Band gap of TiSn2Se3S3 (P3m1) as a function of biaxial strain in the (0001) plane

We search for the biaxial strain in the (0001) plane that brings the band gap of TiSn2Se3S3 (P3m1) to 0.450 eV ± 0.010 eV, using r2SCAN in the unnamed code. Before these calculations, the structures were relaxed with PBE+D3(BJ). Calculations are available only at -2.25, -1.5, -0.75 and 0 %.

We start at −2.25 % and obtain 0.200 eV. At the end of the range, the first run fell short of the target. That leaves the settings on one side only. With −0.75 %, the result is 0.378 eV. A straight line through the two latest results crosses the target at roughly −0.14 %. With 0 % as the nearest available setting, the run gives 0.456 eV. This is within the tolerance, so the search ends after three runs.